## Search over strain along [001] under uniaxial stress for a wanted transverse strain of Ti7CoCu8 (Pmm2)

For Ti7CoCu8 (Pmm2), the strain along [001] under uniaxial stress was sought at which the transverse strain equalled -0.581 % to within 0.100 %. The runs used MACE-MPA-0 in MACE. The set of settings at which runs could be made was restricted to -3, -1.5, +1.5 and +3 %.

The search began at +3 %, which gave -1.161 %. Because a crystal that is stretched in one direction usually shrinks across it, a result that was too low indicated which side to search next. The workflow ran -1.5 % and obtained 0.582 %. The last two runs, joined by a straight line, pointed to about +1.5 %. At +1.5 %, the closest available setting, the result was -0.582 %. This was within the tolerance of the target, and the search ended after three runs.